Among 15 crystals that contain nitrogen, a crystal with a minimum direct gap of 4.8 eV ± 0.1 eV is sought. Candidates are calculated one after another using GPAW at the GLLB-SC level. All structures were relaxed beforehand with r2SCAN, and these geometries were kept for the present calculations.

The mean atomic mass is known for all candidates, as shown in the table.

```
candidate  structure  mean atomic mass (u)
Si5Ge7N16         P1                    31
HgSn2C3N6       C2/m                    47
Mg2SiGeN4         Pc                    26
SrSn6N8         Imm2                    61
Ca2NCl          R-3m                    32
Zr3Ge3N8        R-3m                    43
Ge2SiN4       P2_1/m                    33
Si5GeN8           Cc                    23
Si3N4          Fd-3m                    20
SrTe2C2N2       C2/c                    56
YSc2N3          C2/m                    37
Al3InN4         Amm2                    31
Ge3N4          Fd-3m                    39
Si3Ge3N8        Imm2                    30
Hf2CN4         P-3m1                    61
```

The choice of candidates is guided by earlier results for crystals that contain nitrogen, in which a higher mean atomic mass mostly goes with a smaller minimum direct gap.

The search begins with Ge3N4, giving 3.6 eV. To bring the value up, the next pick had a lower mean atomic mass. It was Mg2SiGeN4, whose mean atomic mass was 26 u, and the result was 5.9 eV. A linear estimate from the last two points places the target near a mean atomic mass of 32 u. The closest remaining candidate is Ca2NCl, at 32 u, which yielded 4.9 eV. With this result inside the tolerance, the search among the crystals was concluded after three runs.